At which share of Ga replaced by Al does the lattice parameter a of GaN (P4_2/mnm) equal 5.4189 Å, within 0.0090 Å? The question is answered by HSE06 calculations in the unnamed code. Runs are restricted to the settings 0, 25, 50, 75 and 100 %.

A first calculation at 75 % gives a value of 5.3289 Å.

Since the value is too low and its dependence on the setting is not yet known, a further run is made at 25 %. It gives 5.4222 Å.

This result lies within the tolerance, and the search ended.